The question is which of 13 crystals that contain copper has a formation energy of −0.74 eV/atom, within 0.08 eV/atom. I calculated the formation energy with PBEsol in VASP, one candidate at a time.

Known mean atomic mass for all candidates:

```
candidate     structure  mean atomic mass (u)
AlCuS2              R3m                 38.66
LaLuCu2Te2O2       P4mm                 91.02
In3Cu4Au          P-6m2                 99.45
CuAg2Sn          P2_1/m                 99.50
Fe6CuSn4           R-3m                 79.41
InCu4Bi           F-43m                 96.33
Al2Cu            P4/mmm                 39.17
KCuTe            P4/nmm                 76.75
CoCu4Pt            R-3m                 84.70
In4NiCu            I422                 96.92
Ba2YCu3O7          Pmmm                 51.25
Ti3Co2Cu2        I4/mmm                 55.51
ScGaCu2O4         P-6m2                 38.22
```

What helps here is that, in earlier results for crystals that contain copper, a higher mean atomic mass has mostly come with a higher formation energy. So the mean atomic mass can guide which one to check.

1. The first candidate is KCuTe, and its formation energy comes out at −0.50 eV/atom.
2. That's above the target. Next is Ti3Co2Cu2, whose mean atomic mass is lower at 55.51 u, and it gives −0.16 eV/atom.
3. Ti3Co2Cu2 went in the opposite direction to what the mean atomic mass suggested, so the mean atomic mass is only a rough guide. Since the result is above the target, I picked a crystal with a lower mean atomic mass, AlCuS2 with 38.66 u, and got −0.73 eV/atom.

So the answer is AlCuS2, with −0.73 eV/atom (−0.74 eV/atom wanted), found after three runs.